Finding the thickness of a film with (111) faces that gives Ni (fcc) the wanted mean nearest-neighbour distance

At what thickness of a film with (111) faces does the mean nearest-neighbour distance of Ni (fcc) come to 2.404 Å, within 0.001 Å? This is settled by calculations with VASP 6.6.1 using PBEsol. Because runs can be performed only at 4, 6, 8 and 10 Å, the discussion that follows is confined to these settings.

The opening run is made at 8 Å and returns 2.428 Å.

Being too high, the value calls for a second run to find the direction, and at 4 Å this yields 2.405 Å. This value is within the tolerance of the target, so no further runs were needed, and the search was complete after two runs.